## Pressure and the maximum atomic spin moment of CoNi2Cu2 (R3m)

The question addressed here is at which pressure the maximum atomic spin moment of CoNi2Cu2 (R3m) comes to 1.570 μB within 0.005 μB. Calculations with PBEsol in FLEUR MaX-R8.1 provide the answer. Calculations are available only at the settings 0, 5, 10 and 15 GPa.

Starting at 0 GPa, the calculation returns 1.641 μB.

The value from the first run, made at the end of the available range, is too high. The search accordingly moves to the settings that remain on one side, beginning with 10 GPa, which gives 1.573 μB.

With the result inside the tolerance, the search is complete after two runs.